Using VASP 6.6.1 and r2SCAN, a series of runs was performed on Li2Mn3GaO8 (R-3m) to locate the pressure at which its change in volume per atom equals −6.5 % within 0.3 %. The available settings are limited to 4, 8, 12 and 16 GPa.

The first run, at 4 GPa, gives −2.5 %. With the first run at the outermost setting and its value too high, only settings on the opposite side are left to consider. The next run, at 12 GPa, gives −6.6 %. This agrees with the target of −6.5 % within the tolerance, and the search ends after two runs. Between the runs, interpolation gives about 11.80 GPa as the setting for precisely −6.5 %.